This search looks for the share of Zn replaced by Ga that gives Zn4Te3Se (Amm2) a lattice parameter c of 12.01 Å, within 0.01 Å. All runs use PBEsol in VASP. Only a fixed set of settings is available for runs, namely 0, 6.25, 12.5 and 25 %.

The first result, at 6.25 %, is 11.96 Å.

That is too low, and from one run we cannot tell which way to go, so the second run is at 0 %. It gives 11.91 Å.

A linear estimate based on the last two runs lands at about 12.5 %. The run at the nearest setting, 12.5 %, gives 12.01 Å.

This is close enough to the target of 12.01 Å, which ends the search after three runs.

All runs mentioned so far are listed below in the order they were carried out.

| share replaced (%) | c (Å) |
|---|---|
| 6.25 | 11.96 |
| 0 | 11.91 |
| 12.5 | 12.01 |